**Searching crystals of space group R-3m that contain silicon for a wanted longitudinal speed of sound**

The task is to find which of 11 crystals of space group R-3m that contain silicon has a longitudinal speed of sound of 6.728 km/s, within 0.070 km/s. For this, the longitudinal speed of sound of one candidate after another is calculated with MACE-MPA-0, using MACE.

Before the search is started, the mean atomic mass is known for every candidate, as shown below.

```
candidate,mean atomic mass (u)
CoNi2RuSi8,41.8
Hf3Si3N8,52.3
CoPtSi4,61.1
CoNiSi2Ge2,53.2
Si3Ge,39.2
FeCoSi4,37.9
Si3Ge3N8,29.6
NiRuSi4,45.4
Mn2GaCo4Si,55.4
Ni3RuSi8,41.8
MgSiAs2,50.6
```

For crystals of space group R-3m that contain silicon, the mean atomic mass and the longitudinal speed of sound have mostly moved in opposite directions in earlier results: a higher mean atomic mass went with a lower longitudinal speed of sound. The next candidate is chosen on this basis.

1. The first candidate is MgSiAs2, for which a longitudinal speed of sound of 5.305 km/s is obtained.
2. The value is too low. The next candidate is therefore Si3Ge, whose mean atomic mass of 39.2 u is lower, and 6.787 km/s is found for it.

The target, 6.728 km/s, is met within the tolerance, so the search ends with this crystal after two runs.